A minimum direct gap of 1.533 eV, within 0.200 eV, is the target for a search among 9 crystals of three elements. The calculations use LDA in CP2K, one candidate after another.

The mean atomic mass of each candidate is already known:

```
candidate         mean atomic mass (u)
Al2InF9 (P4/mmm)                 28.31
Pb2TeSe (C2/m)                  155.24
Mg2TeSe (I-42d)                  63.80
GaAlN2 (Pmc2_1)                  31.18
Al3InAs4 (Pmm2)                  61.93
K2SiF6 (Fm-3m)                   24.47
Ga3AlN4 (R-3m)                   36.52
SiGe5N8 (Pm)                     35.95
Al7Sb3As4 (R3m)                  60.99
```

Among crystals of three elements, a higher mean atomic mass has mostly gone with a smaller minimum direct gap in earlier results, and the search uses this as a guide.

Starting with SiGe5N8, the result is 3.137 eV.

The result is too high. A crystal with a higher mean atomic mass follows, Al3InAs4 at 61.93 u, and gives 1.275 eV.

By a linear estimate, the target lies at a mean atomic mass of about 58.33 u. The next candidate is Al7Sb3As4, nearest at 60.99 u, with a result of 0.738 eV.

This goes against the rule of thumb: the value for Al7Sb3As4 lies further from the target. Other factors besides the mean atomic mass play a part. To raise the result, a crystal with a lower mean atomic mass is taken: Ga3AlN4 (36.52 u). Its result is 1.440 eV.

The result lies within the tolerance, so this crystal is the one sought. The search took four runs.